Matching a wanted electron affinity within films with (11-20) faces

The electron affinity of 12 films with (11-20) faces is to be calculated with PBEsol in GPAW 26.7.0, one candidate at a time, until one meets 3.782 eV within 0.060 eV.

Earlier calculations provide the band gap for every candidate, as summarised below.

```
candidate         crystal structure    film  band gap (eV)
AgBiS2(11-20)                  R-3m   4.0 Å           1.26
Ga2CS(11-20)                    R3m   8.8 Å           0.76
CdSnO3(11-20)                   R-3  11.0 Å           1.13
Cd2PI(11-20)                   P3m1   6.5 Å           1.56
AlInSbP(11-20)                  R3m   8.5 Å           0.99
PbSbAsO6(11-20)                P312   5.1 Å           2.83
ZnAlSbTe(11-20)                 R3m   8.7 Å           1.16
MgTiBi2O6(11-20)                R-3  11.3 Å           1.91
LaAgF4(11-20)                  R-3m   6.2 Å           2.68
BaCaS2(11-20)                  R-3m   4.2 Å           2.77
Pb2SeS(11-20)                  R-3m   4.3 Å           1.61
GaInAsN(11-20)                  R3m   3.6 Å           1.46
```

Since earlier results for films with (11-20) faces show a larger band gap mostly accompanying a smaller electron affinity, the search among them relied on this tendency. The search starts with CdSnO3(11-20), for which the electron affinity is 5.750 eV. To bring the result down, we choose a crystal with a larger band gap, LaAgF4(11-20) at 2.68 eV, which gives 2.849 eV. The value falls short of the target, so the next candidate has a smaller band gap. This is Pb2SeS(11-20), with 1.61 eV, and it gives 3.208 eV. Since the result lies below the target, we turn to a crystal with a smaller band gap, namely ZnAlSbTe(11-20) (1.16 eV), which yields 3.886 eV. A straight line through the last two results puts the target at a band gap of about 1.23 eV. Of the remaining candidates, AgBiS2(11-20) comes closest (1.26 eV), and it gives 3.489 eV. Taken together, the results so far and the rule that guided the search place the wanted crystal at a band gap between 1.16 eV and 1.26 eV, yet none of the candidates still untried falls in that interval. The closest result came from ZnAlSbTe(11-20), at 3.886 eV, and the search ends here after five runs.